For HfGeO4 (Cmmm), the aim is a band gap of 2.11 eV, within 0.01 eV. The biaxial strain in the (001) plane is varied, and each setting is calculated with MS2 in GPAW. The geometries used here come from an earlier relaxation with LDA. The accessible settings are limited to -3, -1.5, 0, +1.5 and +3 %.

The initial run is made at 0 % and gives 2.05 eV. The target lies above this value. A second run at +1.5 % is needed to see which way the value moves. It returns 2.00 eV. A linear estimate based on the two most recent runs gives about -1.8 %. The nearest setting available is -1.5 %, and the result there is 2.11 eV. This meets the target of 2.11 eV within the tolerance. Three runs were needed in total.